CoCuAg2 (P2/m): finding the biaxial strain in the (010) plane that gives the wanted volume per atom

This page records a search for the biaxial strain in the (010) plane that brings the volume per atom of CoCuAg2 (P2/m) to 14.648 Å³ (tolerance 0.030 Å³), using EAM in LAMMPS. Runs are possible at -1.6, -0.8, 0, +0.8 and +1.6 % and at no other settings.

The first run, at 0 %, gives 14.597 Å³.

The result so far is too low. Since stretching a crystal usually gives it more volume, I moved to +0.8 %, which gives 14.722 Å³.

I stopped here without a setting that works. The neighbours 0 % and +0.8 % give results on either side of 14.648 Å³, and neither falls within the tolerance. 0 % comes closest with 14.597 Å³. Interpolating linearly between them gives about +0.33 %.